## Setting the volume per atom of ZrO2 (P4_2/nmc) by varying the biaxial strain in the (001) plane

The question is which biaxial strain in the (001) plane gives ZrO2 (P4_2/nmc) a volume per atom of 12.25 Å³, with a tolerance of 0.03 Å³. PBE calculations in Quantum ESPRESSO 7.5 settle it. The choice is limited to 0, +1.2, +2.4 and +3.6 %, since calculations are possible at these settings and at no others.

At 0 %, the first calculation gives 11.55 Å³.
It is known that stretching a crystal usually gives it more volume. Because the current value is too low, the next run used +1.2 % and obtained 11.77 Å³.
A straight line through the last two runs reaches the target at about +3.8 %. The nearest available setting, +3.6 %, gives 12.24 Å³.
This is within the tolerance. The search is complete after three runs.